**ScMn2Sb2 (P-3m1): biaxial strain in the (0001) plane required for a given maximum atomic spin moment**

At which biaxial strain in the (0001) plane does the maximum atomic spin moment of ScMn2Sb2 (P-3m1) come to 3.227 μB, within 0.001 μB? This is determined by calculations with PBEsol in GPAW. No settings other than -2.4, -1.2, 0, +1.2 and +2.4 % can be run.

The initial calculation is made at 0 % and returns 3.252 μB.

The value exceeds the target. To establish which way to go, a run at +1.2 % follows. It gives 3.285 μB.

By a linear estimate the target lies at about -0.9 %. The nearest setting, -1.2 %, is run next and gives 3.230 μB.

The last step went the right way but not far enough. The next run, at -2.4 %, gives 3.227 μB.

This is within tolerance of the target, and the search ends.